### A target minimum direct gap among crystals that contain oxygen

Among 14 crystals that contain oxygen I want to find one with a minimum direct gap of 4.67 eV, within 0.09 eV. The minimum direct gap is computed with HSE06 in the unnamed plane-wave code for one candidate after another. For each candidate the mean nearest-neighbour distance is already available from earlier calculations. I list them here.

\begin{tabular}{lrr}
\hline
candidate & structure & mean nearest-neighbour distance (Å) \\
\hline
Rb2O & antifluorite & 2.9331 \\
LuNbO4 & I4\_1/a & 1.9354 \\
GaCuO2 & R-3m & 1.8884 \\
Lu2Si2O7 & C2/m & 1.7321 \\
Ba2LaNbO6 & C2/m & 2.1728 \\
Ba3MoO6 & C2/m & 2.1339 \\
Ba2ZrGeO6 & P4/mmm & 2.1316 \\
LuVO4 & I4\_1/amd & 1.7889 \\
Lu2CdSiO6 & R-3 & 1.9241 \\
LuScNb2O8 & I-4m2 & 1.8867 \\
ScGaO3 & R-3c & 1.9705 \\
In2Ge2O7 & C2/m & 1.8122 \\
BaO & P6\_3/mmc & 2.6108 \\
Ba2TaBiO6 & C2/m & 2.1670 \\
\hline
\end{tabular}

Earlier results for crystals that contain oxygen show that those with a larger mean nearest-neighbour distance mostly have a smaller minimum direct gap. I use this to guide my choice. To begin, I calculate LuNbO4 and obtain a minimum direct gap of 5.58 eV. That is too high, so I turn to a crystal with a larger mean nearest-neighbour distance: Ba2LaNbO6, at 2.1728 Å. It gives 4.72 eV. The crystal I was looking for is Ba2LaNbO6, with 4.72 eV.